The aim was to find the biaxial strain in the (001) plane at which the density of ScAlGaInO6 (Cm) reached 4.888 g/cm³, within 0.010 g/cm³. This was answered with MACE-MPA-0 calculations in MACE. The set of settings was fixed in advance at -1.2, 0, +1.2 and +2.4 %, so runs could be made at these values only.

The first run, at 0 %, gave 4.810 g/cm³.

The value so far was too low. Since stretching a crystal usually lowers its density, the next run used -1.2 %, which gave 4.891 g/cm³.

This was close enough to 4.888 g/cm³, and the search was closed after two runs.

Interpolating between the runs gave about -1.16 % for exactly 4.888 g/cm³.